### Which pressure brings the band gap of WSeS (P-6m2) to a set value

For WSeS (P-6m2), the band gap is to be brought to 0.87 eV, within 0.02 eV, by choosing the pressure. Calculations with HSE06@PBE in GPAW at different settings settle the question. All structures had been relaxed with PBE+D3(BJ) before the properties were calculated with a different method. Here the available settings are 0, 1.5, 3 and 4.5 GPa, and results exist for no others.

We begin at 4.5 GPa and obtain 0.75 eV. We started at one end of the available settings, and the value there is too low. Only the settings on the opposite side can help, so the next run uses 3 GPa and yields 0.82 eV. A straight line through the last two runs reaches the target at about 1.9 GPa. The nearest available setting is 1.5 GPa, which gives 0.90 eV. Since no further setting lies between 1.5 GPa and 3 GPa, and neither of their results is within the tolerance of the target, no setting satisfies the condition. The closest is 1.5 GPa, which gives 0.90 eV. Linear interpolation between the two results suggests that 0.87 eV would be met at about 2.1 GPa.